Target: a mean nearest-neighbour distance of 2.1030 Å for TiN (rock salt), within 0.0007 Å. The setting varied is biaxial strain in the (110) plane, and each run is carried out with PBEsol in VASP. The permitted settings are fixed at -0.5, 0, +0.5 and +1 %, and no other values can be requested.

Starting at +1 % gives a value of 2.1074 Å. At this point the result is too high. It is known that stretching a crystal usually moves its atoms apart, so the search moves to 0 %, obtaining 2.1031 Å. This meets the target of 2.1030 Å within the tolerance, which concludes the search.